Pressure required for a given net spin moment per atom in Fe3NiN (Pm-3m)

The pressure giving a net spin moment per atom of 1.262 μB ± 0.009 μB for Fe3NiN (Pm-3m) is sought. Runs are made with PBEsol in GPAW. No settings other than 0, 1.5, 3, 4.5 and 6 GPa can be run.

Run 1, at 0 GPa: 1.514 μB.

Since the first run, at the outermost setting, came out too high, the search is confined to the settings on one side of it. The next run, at 3 GPa, gave 1.313 μB.

The value moved toward the target without reaching it. At 4.5 GPa, further along, 1.262 μB is obtained.

This falls within the tolerance, so no further settings were tried.